We look for the biaxial strain in the (001) plane that brings the density of Sb2AsPF (C2/m) to 5.777 g/cm³, with a tolerance of 0.010 g/cm³. Each run uses PBE+D3(BJ) in VASP 6.6.1. Only the settings -2, -1, 0, +1 and +2 % are available for runs.

The first run, at 0 %, gives 5.638 g/cm³.
So far the result is too low. We know that stretching a crystal usually lowers its density. This tells us which side to search, and the next run uses -2 %, which gives 5.779 g/cm³.
The value is within the tolerance, and the search ends after two runs.